**A search over the biaxial strain in the (001) plane for a chosen in-plane stress of BaZr2PbO6 (P4/mmm)**

We determine, through calculations with PBE in Quantum ESPRESSO, the biaxial strain in the (001) plane at which the in-plane stress of BaZr2PbO6 (P4/mmm) equals 3.232 GPa within 0.300 GPa. Only the settings -1, -0.5, +0.5 and +1 % were available for the calculations, and any answer must be drawn from them.

A first calculation at +0.5 % gives 1.593 GPa.

The value so far was too low. Because more stretching needs more tensile stress, the next run used +1 %, which gave 3.099 GPa.

This meets the target of 3.232 GPa within the tolerance, and the search stops.